# Reaching a set lattice parameter a in MgTiO3 (I4/mcm) by changing the pressure

For MgTiO3 (I4/mcm), which pressure brings the lattice parameter a to 5.2696 Å, within 0.0030 Å? We calculate it with PBE, using SIESTA 5.4.2. Only 0, 2, 4 and 6 GPa are possible settings for a run here.

Starting from 0 GPa, we obtain 5.3143 Å. So far the result is too high. The physics helps here: pressure usually shortens the lattice parameters. Following that, we run 2 GPa and obtain 5.2906 Å. Fit a straight line to the last two results and the target lands at roughly 3.8 GPa. At 4 GPa, the nearest setting, we get 5.2681 Å. The result matches 5.2696 Å within the tolerance, which ends the search after three runs.